Finding the strain along [001] under uniaxial stress that gives MnH4Cl2O2 (C2/m) a chosen transverse strain

Using r2SCAN in VASP, we will search for the strain along [001] under uniaxial stress at which the transverse strain of MnH4Cl2O2 (C2/m) comes to -0.80 %, allowing a deviation of 0.08 %. Before you choose, check which settings are available. The calculations exist only for -3, -1.5, +1.5 and +3 %.

At +1.5 %, the first run comes out at -0.38 %.

So far the value is too high. Since a crystal that is stretched in one direction usually shrinks across it, the next setting should lie on the side this points to, so we try +3 %. It gives -0.77 %.

We are now within the tolerance, which ends the search after two runs.